The search looks for the shear strain between [11-20] and [1-100] that brings the minimum direct gap of Ag6BiSbSe6 (R3) to 1.932 eV within 0.002 eV, using HSE06@PBE calculations in GPAW. The structures were relaxed beforehand with PBE. Only the settings 0, +1.5, +3 and +4.5 % are available for runs.

Starting at 0 %, the result is 1.939 eV. The first run used an end of the available range and gave a value above the target. Only settings on one side remain, so +3 % is run next. It gives 1.931 eV. This is within the tolerance, so the search ends. An exact value of 1.932 eV would lie at about +2.63 %, by interpolation.